A crystal with an effective hole mass of 0.17 mₑ within 0.04 mₑ is sought among 14 crystals that contain cadmium. The calculations, performed one candidate at a time, employ PBEsol in VASP 6.6.1.

For each candidate, the band gap has been determined in earlier calculations. These values are collected below.

| candidate | structure | band gap (eV) |
|---|---|---|
| Na2CdSe2 | Ibam | 1.264 |
| Mg2Zn3Cd3O8 | Pm | 0.497 |
| CdPb3Te2SeS | P1 | 0.446 |
| Mg3Cd5SeS7 | P3m1 | 1.109 |
| TiCdH2O4 | Pm | 2.414 |
| Cd5Te4Se | I-4 | 0.579 |
| CdZnS2 | P-4m2 | 1.375 |
| MgCd2SeS2 | I-4m2 | 1.315 |
| Ba2CdO3 | Pnma | 1.940 |
| MnCdSeS | Cm | 0.869 |
| CdPb3Te2Se2 | P2_1/m | 0.364 |
| CaZnCdSe3 | P3m1 | 0.906 |
| Mg2Cd6Te3Se4S | Cm | 0.688 |
| Be3CdSeS3 | R3m | 0.733 |

For crystals that contain cadmium, prior data suggest that the band gap and the effective hole mass rise together: a larger band gap mostly coincides with a larger effective hole mass. This relation is used to guide the search.

For the first candidate, Mg3Cd5SeS7, the calculation yields 0.43 mₑ. The value lies above the target. The next candidate, Be3CdSeS3, has a smaller band gap of 0.733 eV and gives 0.46 mₑ. Contrary to the rule of thumb, Be3CdSeS3 moved the result away from the target. Evidently the band gap does not account for everything, and the search goes on. With the result too high, CdPb3Te2Se2 is selected for its smaller band gap (0.364 eV). Its calculated value is 0.16 mₑ. This crystal is therefore the one sought, and the search ends after three runs.